Question: at which share of S replaced by Se does the band gap of SiS2 (I-42d) reach 2.73 eV, within 0.04 eV? Calculations with PBE+D3 in CP2K are used to answer it. Prior to the calculations, each structure was relaxed with PBEsol. Only the following settings can be checked: 0, 25, 50, 75 and 100 %.

A first calculation at 0 % returns 3.06 eV. Too high at the extreme setting means every candidate left lies on one side of it. The next run uses 50 % and returns 2.36 eV. A straight line through the last two runs reaches the target at about 24 %. The nearest available setting is 25 %, which gives 2.71 eV. Since this is within tolerance, the search ends after three runs.